Candidates are calculated one after another until one has a density of 2.4 g/cm³, within 0.6 g/cm³. The pool holds 10 crystals of two elements. The method is PBEsol+D3 in Quantum ESPRESSO.

The candidates and their known mean atomic masses are listed below.

| candidate | structure | mean atomic mass (u) |
|---|---|---|
| PtSe2 | CdI2 type | 117.67 |
| SiTe2 | CdI2 type | 94.43 |
| MgS | zinc blende | 28.18 |
| SnO | P4/nmm | 67.35 |
| MnPt3 | Cu3Au type | 160.04 |
| FeO | rock salt | 35.92 |
| TiNi | CsCl type | 53.28 |
| MgS | rock salt | 28.18 |
| AgAu | WC type | 152.42 |
| NiPt | P4/mmm | 126.89 |

Earlier results for crystals of two elements show a trend. Those with a higher mean atomic mass mostly have a higher density. This guides the choice of candidate.

First, SnO is calculated. It gives 6.7 g/cm³.

The value is too high. The search moves to a lower mean atomic mass. For MgS (zinc blende), with 28.18 u, the result is 2.1 g/cm³.

This result meets the target of 2.4 g/cm³. The search ends with this crystal.